## A search among crystals that contain yttrium for a prescribed effective electron mass

The target is an effective electron mass of 1.225 mₑ, within 0.030 mₑ, among 8 crystals that contain yttrium. The effective electron mass is obtained for one candidate at a time from PBEsol calculations in VASP 6.6.1.

Earlier calculations provide the band gap for each candidate, as given in the following table.

| candidate | structure | band gap (eV) |
|---|---|---|
| Y2CdSe4 | spinel | 0.492 |
| YSc2InO6 | R32 | 2.165 |
| Y2AlInN4 | Pmm2 | 1.302 |
| YAl2GaN4 | Pmmm | 1.704 |
| LuYV2O8 | I-4m2 | 2.879 |
| YGaO3 | P6_3/mmc | 2.630 |
| YSc3In2N6 | C2/m | 0.653 |
| LaYAl2O6 | R32 | 4.522 |

In earlier results for crystals that contain yttrium, the band gap and the effective electron mass mostly rise together: a larger band gap goes with a larger effective electron mass. This is used to select candidates.

The first crystal calculated is Y2CdSe4, with the result 0.143 mₑ.

This is too low, so a crystal with a larger band gap is taken next: LaYAl2O6, whose band gap is 4.522 eV. It gives 1.242 mₑ.

The result matches the target of 1.225 mₑ, so this is the crystal that was looked for.